The mean nearest-neighbour distance of PbS (rock salt) is to be brought to 3.0062 Å, within 0.0050 Å. The required share of S replaced by Se is found by runs with PBEsol, done in Quantum ESPRESSO. No settings other than 0, 25, 50, 75 and 100 % can be used for the runs.

The search is started at 0 %. The result is 2.9514 Å. Too low a value was returned by the first run. That run had been made at an extreme setting. For this reason the remaining candidates all lie on one side, and 50 % is taken next. The result is 3.0031 Å. The target of 3.0062 Å is therefore reached within the tolerance. The search stops here.